To determine the strain along [001] under uniaxial stress at which VAlFe2 (Heusler) attains a volume per atom of 11.12 Å³, within 0.01 Å³, a series of PBEsol calculations was carried out in VASP. Calculations are available only at -4.5, -3, -1.5 and 0 %, so the search is confined to these settings.

The value obtained at 0 %, the starting point, is 11.21 Å³. Because stretching a crystal usually gives it more volume, a result that is too high points to the side of the range where −3 % lies, and the run at that setting gave 11.03 Å³. Drawing a straight line through the last two points suggests a setting of about −1.5 %. The calculation at −1.5 %, the nearest possible value, gives 11.12 Å³. This lies within the tolerance, and the search ended there.